# Dependence of the lattice parameter c of TiTaNbN3 (P3m1) on the pressure and search for a target value

For TiTaNbN3 (P3m1), the pressure is sought at which a lattice parameter c of 7.6714 Å is obtained, with a tolerance of 0.0030 Å. All runs were carried out with r2SCAN in VASP. The settings accessible to the calculations are restricted to 0, 3, 6 and 9 GPa.

The initial run is performed at 6 GPa and gives 7.6305 Å. It is known that pressure usually shortens the lattice parameters. With the value so far too low, 0 GPa was therefore calculated next, giving 7.6734 Å. This is within the tolerance of the target, 7.6714 Å, and the search was ended after two runs.